Using r2SCAN in GPAW 26.7.0, I looked for the pressure that brings the lattice parameter a of C (diamond) to 3.5571 Å, to within 0.0010 Å. I should say that runs are possible at 0, 3, 6, 9 and 12 GPa and at nothing in between.

I started at 12 GPa, which gave 3.5271 Å.

The value so far is too low. Since pressure usually shortens the lattice parameters, the next setting belongs on the side that corrects this, so I tried 6 GPa, which gives 3.5416 Å.

The linear estimate from the two latest runs is about -0.4 GPa. At 0 GPa, the nearest setting available, the result was 3.5569 Å.

This result is close enough to 3.5571 Å, so no further runs are needed. The search took three runs in total.